Ga2S3 (Cc): share of Ga replaced by In required for a target formation energy

The task is to find the share of Ga replaced by In that brings the formation energy of Ga2S3 (Cc) to -0.610 eV/atom, within 0.007 eV/atom, with PBEsol calculations in VASP. Runs could be performed at 0, 25, 50, 75 and 100 % and at no other settings.

The initial run at 100 % yields -0.555 eV/atom.

The first run, at the extreme end of the available settings, gives a value above the target, so only the settings on one side remain. The next is 75 %, which gives -0.570 eV/atom.

Drawn through the last two runs, a straight line meets the target at about 8 %. The next run is at 0 %, the nearest setting, and gives -0.689 eV/atom.

By a linear estimate from the last two runs, the target lies at about 50 %. The nearest setting, 50 %, yields -0.607 eV/atom.

The result meets the target of -0.610 eV/atom within the tolerance, so the search stops here.

All runs are collected in the table below, in chronological order.

| share replaced (%) | formation energy (eV/atom) |
|---|---|
| 100 | -0.555 |
| 75 | -0.570 |
| 0 | -0.689 |
| 50 | -0.607 |